We wanted to find the strain along [111] under uniaxial stress at which MnCoRhGe (F-43m) had a volume per atom of 12.60 Å³, give or take 0.01 Å³. For that we ran PBEsol in the unnamed plane-wave code. Only the settings -2, -1, 0, +1 and +2 % are admissible for the calculations.

We started at -1 % and got 12.44 Å³.

At this point the value was too low. We knew that stretching a crystal usually gives it more volume, so we moved to 0 %, which gave 12.49 Å³.

We drew a straight line through the last two points, which hit the target near +2.2 %. We ran at +2 %, the closest setting we had, and got 12.60 Å³.

That landed within the tolerance, which ended the search.